The question is at which pressure the volume per atom of VInSnC (P3m1) reaches 19.307 Å³, within 0.030 Å³. Calculations with MACE-MPA-0 in MACE answer it. Only the settings 0, 0.5, 1, 1.5 and 2 GPa are available for runs.

At 1 GPa the result is 19.427 Å³. The result up to now is too high. The relevant fact is that pressure lowers the volume per atom. This points toward 2 GPa. At 2 GPa the value is 19.167 Å³. A straight line through the last two runs reaches the target at about 1.46 GPa. The nearest available setting is 1.5 GPa. It gives 19.292 Å³. This is close enough to the target. No further runs are needed.